Our task is to locate the share of Sb replaced by As that brings the estimated Vickers hardness of Al3GaSb4 (P-43m) to 5.6 GPa, within 0.1 GPa, by means of PET-MAD-S 1.6 calculations in UPET. Only the settings 0, 25, 50, 75 and 100 % may be used for runs. Intermediate values are not accessible.

At 25 %, the initial run gives 4.5 GPa. Because the value is too low and its dependence on the setting is not yet known, a second run follows at 50 %. It gives 5.0 GPa. A linear estimate from the last two results places the target near 80 %. We therefore run at 75 %, the nearest setting available, and obtain 5.5 GPa. This agrees with the target within the tolerance, and the search concludes.